Crystals of space group C2/m: picking one by its Debye temperature

Among 11 crystals of space group C2/m, we want the one that reaches a Debye temperature of 812.01 K, within 10.00 K. We compute the Debye temperature with PBE in the unnamed plane-wave code, one crystal after another.

The table gives the mean atomic mass of each candidate, which we know from the start:

```
candidate,mean atomic mass (u)
AgHgPd2,130
HfTa2Mo2C5,79
YSc4AlN6,32
Sc6AlN7,28
Sc4InN5,36
AlInO3,38
YSc5N6,33
Mg4Zn3O7,29
YAl5N6,26
Sc2Si2O7,23
AlGa6N7,39
```

Here the mean atomic mass helps us. For crystals of space group C2/m, earlier results show that a higher mean atomic mass mostly means a lower Debye temperature, so we pick candidates accordingly.

We begin with Sc6AlN7 and get 884.04 K. That is too high, so we pick a crystal with a higher mean atomic mass: AlGa6N7, at 39 u, which gives 723.57 K. We take a linear estimate through the last two results: a mean atomic mass of about 33 u. The best match left is YSc5N6, at 33 u, which gives 805.11 K. That matches what we want, so this crystal is our answer.